# Finding the strain along [100] under uniaxial stress that gives Zr3Hf4C3N4 (I4mm) a chosen density

Here we search for the strain along [100] under uniaxial stress that brings the density of Zr3Hf4C3N4 (I4mm) to 10.37 g/cm³, to within 0.01 g/cm³. Each trial is a calculation with PBE in Quantum ESPRESSO. Only -2, -1, 0, +1 and +2 % are available as settings for the runs, and any answer must be chosen from among them.

The first run is made at -1 % and gives a value of 10.49 g/cm³.

Since the result so far is too high and since stretching a crystal usually lowers its density, the sensible next step is +1 %. Running it gives 10.38 g/cm³. This is close enough to 10.37 g/cm³ to count as a match, so no further runs are needed. In total we made two runs.